Using PBE in SIESTA, we looked for the strain along [111] under uniaxial stress at which the volume per atom of KTaO3 (cubic perovskite) comes to 12.84 Å³, allowing a deviation of 0.01 Å³. The available runs are restricted to -4.5, -3, -1.5 and 0 %, and intermediate settings were not computed.

At 0 %, the starting point, the result is 13.01 Å³. It is known that stretching a crystal usually gives it more volume. As the value so far is too high, the search turned to -3 %, where the result was 12.84 Å³. This lies within the tolerance around the target of 12.84 Å³, so the search ends after two runs.